Finding the pressure that gives CdTe (zinc blende) a desired band gap

For CdTe (zinc blende), the pressure is sought at which its band gap comes to 1.44 eV, within 0.01 eV, by means of r2SCAN calculations performed with GPAW 26.7.0. Calculations are available only at 0, 1, 2 and 4 GPa, so the answer can be given only in terms of these settings.

The first setting tried is 0 GPa, which gives 1.17 eV. With the first run at one end of the range producing a value that was too low, only settings lying on one side were left to examine. Of these, 2 GPa came next, and the result was 1.32 eV. A linear estimate from the two latest runs gives about 3.6 GPa for the target, and the nearest available setting, 4 GPa, produces 1.44 eV. Since this agrees with the target of 1.44 eV within the tolerance, no further runs are needed.